Searching crystals with the rock-salt structure for a target mean nearest-neighbour distance

This search covers 15 crystals with the rock-salt structure. The goal is a mean nearest-neighbour distance of 3.3080 Å within 0.0400 Å, and candidates are calculated one after another using SCAN in VASP 6.6.1. We already have the mean atomic mass for all candidates, as listed here.

```json
[
  {"candidate": "LaN", "mean atomic mass (u)": 76},
  {"candidate": "ZnO", "mean atomic mass (u)": 41},
  {"candidate": "MgO", "mean atomic mass (u)": 20},
  {"candidate": "AgBr", "mean atomic mass (u)": 94},
  {"candidate": "HfC", "mean atomic mass (u)": 95},
  {"candidate": "ScN", "mean atomic mass (u)": 29},
  {"candidate": "ZrC", "mean atomic mass (u)": 52},
  {"candidate": "NaF", "mean atomic mass (u)": 21},
  {"candidate": "SnSb", "mean atomic mass (u)": 120},
  {"candidate": "LaBi", "mean atomic mass (u)": 174},
  {"candidate": "InSe", "mean atomic mass (u)": 97},
  {"candidate": "MgSe", "mean atomic mass (u)": 52},
  {"candidate": "LaAs", "mean atomic mass (u)": 107},
  {"candidate": "ZrAs", "mean atomic mass (u)": 83},
  {"candidate": "KF", "mean atomic mass (u)": 29}
]
```

Among crystals with the rock-salt structure, a higher mean atomic mass has mostly gone with a larger mean nearest-neighbour distance in earlier results, and this guides which candidate to try next.

1. We start with MgSe. It gives 2.7274 Å.
2. The result falls short, so we pick SnSb, with a higher mean atomic mass of 120 u. Its result is 3.0604 Å.
3. The last two results, joined by a straight line, indicate a mean atomic mass of about 171 u. The next candidate is therefore LaBi, whose mean atomic mass of 174 u is closest, and the calculation gives 3.3100 Å.

This crystal falls within the tolerance of the target, so the search ends with it.